How share of Ga replaced by In controls the band gap of GaN (wurtzite)

We look for the share of Ga replaced by In that gives GaN (wurtzite) a band gap of 1.93 eV, to within 0.10 eV. Each run is an LDA calculation in VASP 6.6.1. The structures were relaxed beforehand with r2SCAN, a different method. The choice of settings is fixed. Calculations can be done at 0, 12.5, 50 and 100 %, and at no other values.

Run one is at 100 %. It yields 0.00 eV.
The first run used the setting at one end of the range. Its result was too low. Only settings on one side remain, so 50 % comes next. It gives 0.52 eV.
That step went the right way, but not far enough. So 0 %, further on, comes next. It gives 1.95 eV.
Close enough. The target of 1.93 eV is reached, and the search ends after three runs.
Exactly 1.93 eV lies at about 0.7 %, interpolated between runs.